### Matching a set density of states near the Fermi level within films that contain tantalum

Among 13 films that contain tantalum, a density of states near the Fermi level of 0.50 states/eV per atom (tolerance 0.03 states/eV per atom) is sought. Each candidate is calculated in turn with PBEsol using the unnamed code.

From earlier calculations, the mean nearest-neighbour distance values are as follows.

| candidate | crystal structure | film | mean nearest-neighbour distance (Å) |
|---|---|---|---|
| TiTaC2(11-20) | R-3m | 7.7 Å | 2.1103 |
| ZrTaNb2N4(11-20) | P3m1 | 6.0 Å | 2.0695 |
| ZrHfTa2NbC5(010) | Imm2 | 9.0 Å | 2.1710 |
| Zr4Ta6C5(11-20) | – | 8 Å, Zr at the surface | 2.1364 |
| Ta2AsP(11-20) | P-6m2 | 5.0 Å | 2.5261 |
| Zr2TaB6(10-11) | – | 13 Å, Ta at the surface | 2.0102 |
| Ta8Pt(100) | I4/mmm | 9.6 Å | 2.7598 |
| Ta2AlC(10-10) | P6_3/mmc | 10.6 Å | 2.2968 |
| TaSi3C4(11-20) | P3m1 | 7.9 Å | 1.8630 |
| TiTaAl2Ag4(110) | – | 8 Å, Ta at the surface | 2.6681 |
| HfTa2Si6(001) | C222 | 13.3 Å | 2.5749 |
| Ta2NbC3(001) | Immm | 18.9 Å | 2.1861 |
| TiTaC(11-20) | P3m1 | 10.7 Å | 2.0861 |

Trend from earlier results, limited to films that contain tantalum: larger mean nearest-neighbour distance, mostly higher density of states near the Fermi level. Candidates are picked accordingly. For TiTaAl2Ag4(110), the first candidate, the density of states near the Fermi level comes out as 0.65 states/eV per atom. Since the value is above the target, a candidate with a smaller mean nearest-neighbour distance follows: HfTa2Si6(001), at 2.5749 Å. Result: 0.50 states/eV per atom. This is the crystal that was looked for, after two runs.